We calculate the band gap of 9 crystals that contain sulfur one after another, with HSE06@PBE in GPAW, until one lands within 0.10 eV of 1.86 eV. The crystal structures come from an earlier relaxation with r2SCAN. The following list shows the mean atomic mass, known for all candidates.

\begin{tabular}{lrr}
\hline
candidate & structure & mean atomic mass (u) \\
\hline
Li5PS4Cl2 & Amm2 & 22.1 \\
Cd2TeS & Pmn2\_1 & 96.1 \\
Pb8Se5S3 & Pmm2 & 134.3 \\
GePbTeS & R3m & 109.9 \\
AlGaIn2S6 & P1 & 51.9 \\
Mg3Zn3TeSe3S2 & Pm & 58.1 \\
Mg2Ge2SeC2S & Fmm2 & 41.1 \\
AlGaCdS4 & I-4 & 48.2 \\
Mg6TeSe3S2 & Pm & 47.9 \\
\hline
\end{tabular}

For crystals that contain sulfur, earlier results link a higher mean atomic mass to a smaller band gap in most cases. The search uses this to pick candidates.

For Mg6TeSe3S2, the first candidate, the calculation gives 2.62 eV. The result exceeds the target. We move to a higher mean atomic mass and pick Mg3Zn3TeSe3S2 (58.1 u), which gives 2.01 eV. Since the value is too high, we choose Cd2TeS, whose mean atomic mass is higher at 96.1 u. Its result is 1.04 eV. The search ends without a match. The results so far and the search rule place the wanted crystal at a mean atomic mass between 58.1 u and 96.1 u, but no untried candidate falls in that range. The closest result is that of Mg3Zn3TeSe3S2, at 2.01 eV.